Which of 10 crystals with the zinc-blende structure reaches a refractive index of 1.869, within 0.040? We answer this with PBE in VASP 6.6.1, calculating one candidate at a time.

Earlier calculations give the band gap of each candidate, listed below.

```
candidate,band gap (eV)
TlI,2.7
TlBr,3.0
CaS,3.6
TlF,3.2
AgI,1.3
BeTe,2.0
NaCl,4.9
MgO,3.5
TlCl,3.3
BP,1.2
```

In earlier results, crystals with the zinc-blende structure whose band gap is larger mostly show a refractive index that is lower. The choice of candidates relies on this. The first candidate is AgI, with a refractive index of 2.256. Since the value is too high, we move to a larger band gap and calculate TlI (2.7 eV), which yields 1.853. This crystal meets the target, and the search ends.